Finding the biaxial strain in the (10-10) plane at which AlGaCu2O4 (P-3m1) reaches a target minimum direct gap

The biaxial strain in the (10-10) plane is sought at which the minimum direct gap of AlGaCu2O4 (P-3m1) reaches 2.64 eV, within 0.03 eV. This is answered by calculations with LDA+U in SIESTA 5.4.2. Only the settings 0, +1.2, +2.4 and +3.6 % are available for runs.

The starting point is +3.6 %. There, 2.29 eV is found. Too low a value was returned by the first run. That run had been made at an extreme setting. For this reason the remaining candidates all lie on one side, and +2.4 % is taken next. The result is 2.47 eV. The target is placed at about +1.3 % by a straight line through the last two runs. The run at +1.2 %, the nearest setting, gives 2.66 eV. The target of 2.64 eV is therefore reached within the tolerance. The search stops here.